### Adjustment of strain along [11-20] under uniaxial stress to reach a set static permittivity for MgZnO2 (R-3m)

Calculations with r2SCAN in the unnamed plane-wave code were used to find at which strain along [11-20] under uniaxial stress the static permittivity of MgZnO2 (R-3m) came to 15.8, within 0.1. The runs were restricted to the following settings: -1.5, 0, +1.5 and +3 %.

The first run, at +3 %, gave 18.0. At the outermost setting, the first run had returned a value above the target. The search continued on the one remaining side with +1.5 %, which gave 16.5. The direction was right but the step too short, and a run further on, at 0 %, followed, giving 15.8. With this value inside the tolerance, the search was complete after three runs.